At which pressure does the lattice parameter c of In2Ge2O7 (C2/m) come to 4.896 Å, within 0.003 Å? Calculations with PET-MAD-S 1.6+D3(BJ) in UPET 0.3.1 are used to answer this. Runs can be performed at 0, 1.5, 3 and 6 GPa, and at no other setting.

The first run, at 1.5 GPa, gives 4.910 Å. It is known that pressure usually shortens the lattice parameters. As the value was too high, the search moved to 3 GPa, and the result was 4.895 Å. The result agrees with the target of 4.896 Å within the tolerance, so no further runs were made.